### Finding the biaxial strain in the (10-10) plane that gives TaMoN2 (P-3m1) its wanted strain normal to the plane

At which biaxial strain in the (10-10) plane does the strain normal to the plane of TaMoN2 (P-3m1) reach 1.37 %, within 0.10 %? Calculations with PBEsol in Quantum ESPRESSO answer this. Only the settings -1.6, -0.8, +0.8 and +1.6 % are available for a run, and the search stays within them.

We start at +0.8 % and obtain −0.58 %. So far the value is too low. We know that a crystal that is stretched in a plane usually gets thinner across it. This points to −1.6 % as the next setting, and it yields 1.32 %. That is close enough to the target of 1.37 %, and the search ends here.